The question is at which biaxial strain in the (010) plane the density of Ni3Ag3Sn2 (Pmm2) reaches 9.96 g/cm³, within 0.01 g/cm³. Calculations with PBEsol in VASP answer it. The calculations cover only the settings -1, -0.5, 0, +0.5 and +1 %.

The search starts at 0 %. This gives 10.04 g/cm³. So far the value is too high. It is known that stretching a crystal usually lowers its density. The search therefore moves to +1 %, which gives 9.96 g/cm³. That is within the tolerance, so no further run is needed.